The aim is to determine at which biaxial strain in the (001) plane the minimum direct gap of WMoO6 (P4cc) reaches 0.799 eV, within 0.010 eV. This is addressed with calculations at the PBE level in SIESTA. Calculations are available only at -1, -0.5, 0, +0.5 and +1 %.

The first run, at 0 %, gives 0.759 eV. Since the result falls short of the target and the direction of the dependence is not yet known, a further run follows at −0.5 %. The result there is 0.796 eV. The value is thus close enough to the target of 0.799 eV, and the search concludes.